Here 15 crystals of 5 elements are screened for a formation energy of -2.189 eV/atom, within 0.100 eV/atom. The formation energy of each candidate is computed separately with WC in SIESTA 5.4.2. The table below gives the known mean atomic mass for every candidate.

```
candidate       structure  mean atomic mass (u)
TaNb3Ge4Sb2As2       I4mm                  95.3
Mg2ZnCdSeS3            Cm                  50.2
Ga5InSb3AsP2           Cm                  80.5
AlGaIn6Sb6P2         Imm2                  98.6
BaSrTiSnO6          F-43m                  48.8
BaSrMnCoO5           Pmmm                  46.5
Zr2HfTiS6O2            C2                  52.8
ScAlGaBiO6             R3                  44.7
Ca3Ag3SbAsP           P-6                  74.6
Ba4ZrHf2TiO12      P4/mmm                  61.9
Cu2AgAuPd2Sn2          Pm                 110.3
Al2Ga3InAs5P           Cm                  65.3
AlGa2SbAs2N2         P3m1                  58.3
GaIn5SbAs4P            Cm                  91.4
Ta2W2Te6SeS            Pm                 133.9
```

Earlier results for crystals of 5 elements show that those with a higher mean atomic mass mostly have a higher formation energy. This guides the choice of candidates.

The first candidate is GaIn5SbAs4P. Its formation energy comes out as -0.170 eV/atom.

Since the result lies above the target, a crystal with a lower mean atomic mass is taken next: ScAlGaBiO6, at 44.7 u, which gives -2.428 eV/atom.

Line through the last two results: mean atomic mass ≈ 49.6 u. Nearest candidate left is Mg2ZnCdSeS3 at 50.2 u. It gives -1.085 eV/atom.

A straight line through the last two points indicates a mean atomic mass of about 45.7 u, and BaSrMnCoO5, whose mean atomic mass of 46.5 u is the nearest among the rest, returns -2.230 eV/atom.

The result meets the target of -2.189 eV/atom within the tolerance. This crystal is the one sought, and the search ends after four runs.